# Tuning the lattice parameter a of HfRh3 (Cu3Au type) by pressure

This section determines the pressure at which the lattice parameter a of HfRh3 (Cu3Au type) reaches 3.962 Å, within 0.005 Å, using RPBE calculations in GPAW. Runs can be carried out at 0, 4, 8 and 12 GPa, and at no other setting.

The opening run is made at 0 GPa and gives 3.978 Å. Physical reasoning fixes the next step. The present value is too high, and pressure usually shortens the lattice parameters, so the search continues with 4 GPa, giving 3.953 Å. Between the neighbouring settings 0 GPa and 4 GPa the result passes the target of 3.962 Å, yet neither value is within the tolerance. The best available approximation is 4 GPa, which gives 3.953 Å. Linear interpolation places the target at roughly 2.6 GPa.